We want to know at what shear strain between [1-100] and [0001] the mean nearest-neighbour distance of Co6WMo (P-6m2) comes to 2.440 Å, give or take 0.002 Å. To find out, we run PBEsol in VASP. The available settings are 0, +1.8, +3.6 and +5.4 %. Nothing in between can be computed.

The first setting is 0 %, which gives 2.462 Å.

The first run used the setting at one end of the range, and its result was already too high. That leaves only the settings on one side, so the next run uses +3.6 %, which gives 2.439 Å.

This is within the tolerance of the target, so the search stops here.

For the record, interpolation between runs gives about +3.44 % for exactly 2.440 Å.